Using PBEsol in VASP, we calculate the band gap of 10 crystals of space group P1 one at a time until one reaches 2.31 eV, within 0.09 eV.

As a starting point, the following table gives the mean nearest-neighbour distance of each candidate, taken from earlier calculations.

| candidate | mean nearest-neighbour distance (Å) |
|---|---|
| Mg3CdSi2Ge2N8 | 1.8642 |
| Cu2HgPbSeS3 | 2.3553 |
| Ga2In4Sb3AsP2 | 2.5196 |
| Sc3Ga4InN8 | 1.9880 |
| ZrSi3Sn2O12 | 1.7135 |
| Zn2Si2SbAsP2 | 2.3348 |
| Ga4In2SbAs3P2 | 2.4334 |
| AuPtGe2Sn6 | 2.7242 |
| Al2GaAs2P | 2.4072 |
| Zn6AlGa2BN8 | 1.8035 |

Within crystals of space group P1, earlier results link a larger mean nearest-neighbour distance to a smaller band gap in most cases, which offers a guide for the search.

1. The search starts with Zn6AlGa2BN8, whose band gap is found to be 0.84 eV.
2. Since the value is too low, we move to a crystal with a smaller mean nearest-neighbour distance, namely ZrSi3Sn2O12 at 1.7135 Å. Its result is 2.37 eV.

That crystal meets the target within the tolerance, so the search concludes here, having taken two runs.